The search is for a crystal among 12 crystals of two elements whose density is 11.29 g/cm³, within 0.30 g/cm³. Candidates are calculated one at a time with r2SCAN in the unnamed plane-wave code. The mean atomic mass of each candidate is already known and is listed below.

| candidate | structure | mean atomic mass (u) |
|---|---|---|
| ZrTi | WC type | 69.55 |
| Re2W3 | R-3m | 184.79 |
| Al2O3 | R3m | 20.39 |
| Mo2C | Pnnm | 67.97 |
| LaCl3 | Fm-3m | 61.31 |
| VO | NiAs type | 33.47 |
| TaGe2 | P6_222 | 108.74 |
| Li3In2 | R-3m | 50.09 |
| MgO | zinc blende | 20.15 |
| Si7C3 | R3m | 23.26 |
| FeP | Pnma | 43.41 |
| V3W | P4/mmm | 84.17 |

Among crystals of two elements, a higher mean atomic mass has mostly gone together with a higher density in earlier results, and the choice of candidates follows this trend.

The search starts with Li3In2, which gives 4.39 g/cm³.

The value falls short of the target, so the search moves to a higher mean atomic mass, taking TaGe2 (108.74 u). Its result is 11.26 g/cm³.

With this result the search is complete after two runs, and this crystal is the one sought.